Search among crystals of space group R3m for a target minimum direct gap

This search determines which of 10 crystals of space group R3m reaches a minimum direct gap of 2.24 eV within 0.07 eV. The minimum direct gap is obtained with HSE06@PBE in GPAW 26.7.0, for one candidate per run. Structural relaxation was performed separately, with rev-vdW-DF2.

The following table gives the mean atomic mass of every candidate, which is available in advance.

| candidate | mean atomic mass (u) |
|---|---|
| Sb2TeO2 | 80.62 |
| ZnSnSe2 | 85.51 |
| ZnSnTe2 | 109.82 |
| GeSnTeSe | 99.48 |
| WO2 | 71.95 |
| SiPbSbP | 97.00 |
| WTeS | 114.50 |
| MgPbS2 | 73.91 |
| CdSnS2 | 73.81 |
| SiC | 20.05 |

For crystals of space group R3m, earlier results indicate that mean atomic mass and minimum direct gap mostly move in opposite directions: a higher mean atomic mass goes with a smaller minimum direct gap. This relation is used to select candidates.

1. Run 1, ZnSnTe2: 0.67 eV.
2. Since the value falls short of the target, the search moves to a lower mean atomic mass. WO2, at 71.95 u, gives 2.24 eV.

This crystal meets the criterion, which concludes the search.